## Finding the biaxial strain in the (001) plane that gives ZnBe5O6 (Cm) the wanted minimum direct gap

Here's a search for the biaxial strain in the (001) plane at which ZnBe5O6 (Cm) has a minimum direct gap of 4.081 eV (tolerance 0.005 eV). All runs are PBE, done in VASP 6.6.1. The calculations can only be done at -1, 0, +1 and +2 %. Any answer has to come from that set.

Starting at 0 %, the result is 4.051 eV. Too low. With only one point it isn't clear which way to move, so I tried -1 % next and got 4.081 eV. That's within the tolerance, so the search is done.